## Adjusting share of Mg replaced by Ca to bring Mg3CdI2N2 (Cmm2) to a target volume per atom

For Mg3CdI2N2 (Cmm2) I look for the share of Mg replaced by Ca that brings the volume per atom to 25.748 Å³, give or take 0.300 Å³, using PBEsol in SIESTA 5.4.2. My calculations are restricted to 0, 33.3, 66.7 and 100 %, so the answer has to come from those runs.

The first setting I try is 100 %. Result: 27.720 Å³. My first run was at one end of the range of settings, and its value came out too high. That leaves only settings on one side, so I ran 66.7 % next. It gives 25.644 Å³. That is within the tolerance, so I stop here after two runs. By interpolation between runs, I put the exact crossing of 25.748 Å³ at about 68.4 %.